Task: find the pressure at which the lattice parameter c of CrMoO6 (P4/mmm) reaches 7.326 Å, within 0.004 Å. Calculations use PBEsol in VASP. Runs are possible at 0, 2.5, 5 and 7.5 GPa only.

We begin at 0 GPa and get 7.353 Å. The last result was too high. The next step follows because pressure usually shortens the lattice parameters. It is 2.5 GPa, which gives 7.326 Å. This falls within the tolerance, and the search is done.